Which of 10 crystals that contain rhodium has a Young's modulus of 228.59 GPa, within 5.00 GPa? We calculate the Young's modulus for one candidate at a time with MACE-MPA-0 in MACE.

Each candidate's volume per atom has been calculated before, and the values are gathered here.

| candidate | structure | volume per atom (Å³) |
|---|---|---|
| Al3CoRh | P3m1 | 14.7 |
| Al6CoRh3Ru2 | Pmmm | 13.2 |
| Fe5NiRh4 | P4/m | 13.3 |
| Al7Co4CuRh2 | Amm2 | 12.4 |
| Ni4Rh | Immm | 11.7 |
| RhIr3Sb4Se4 | R3 | 20.4 |
| Co3Rh | Cu3Au type | 12.0 |
| Al7Rh | Pmmm | 15.5 |
| PtRh5B6 | R32 | 10.3 |
| Cu2PtRh | P3m1 | 13.7 |

Earlier work on crystals that contain rhodium suggests a helpful rule for them: where the volume per atom is larger, the Young's modulus is mostly lower. This guides the choice. We begin with Fe5NiRh4, whose Young's modulus comes out as 140.68 GPa. The last result is too low, which points to a crystal with a smaller volume per atom. For PtRh5B6, with 10.3 Å³, we get 259.60 GPa. A linear estimate from the last two results points to a volume per atom near 11.1 Å³. The nearest remaining candidate is Ni4Rh, at 11.7 Å³, which yields 251.03 GPa. Too high, so a larger volume per atom is called for. The next choice is Al7Co4CuRh2, at 12.4 Å³, and it yields 230.90 GPa. It therefore matches the target of 228.59 GPa, and the search is complete.